# Finding the pressure that gives AlAsO3 (R3m) a target lattice parameter c

At which pressure does the lattice parameter c of AlAsO3 (R3m) reach 6.9158 Å, within 0.0100 Å? Calculations with PBE in VASP 6.6.1 answer this. Keep in mind that the crystal can be computed at 0, 1.5, 3, 4.5 and 6 GPa only.

A first run is made at 0 GPa, and it gives 7.0134 Å. It is known that pressure usually shortens the lattice parameters. Since the value so far is too high, this points the search toward 1.5 GPa, and that setting gives 6.9591 Å. A linear estimate based on the last two runs gives about 2.7 GPa. Running at the nearest setting, 3 GPa, yields 6.9093 Å. Since this value lies within the tolerance, no further run is needed.